The task is to find the thickness of a film with (110) faces at which FeCo (CsCl type) has a mean nearest-neighbour distance of 2.3622 Å, within 0.0030 Å. I use LDA in VASP for the calculations. Keep in mind that the calculations cover just 3.9, 7.8, 11.7 and 15.6 Å. Values in between were not computed.

I start at 15.6 Å and get 2.3693 Å. Too high on the first run, at a setting that cannot be pushed further: so the remaining candidates all lie on one side. The next run uses 7.8 Å and gives 2.3509 Å.

Since 7.8 Å and 15.6 Å bracket the target, my next run is at 11.7 Å, in between. It yields 2.3621 Å. That is close enough to 2.3622 Å, and the search ends.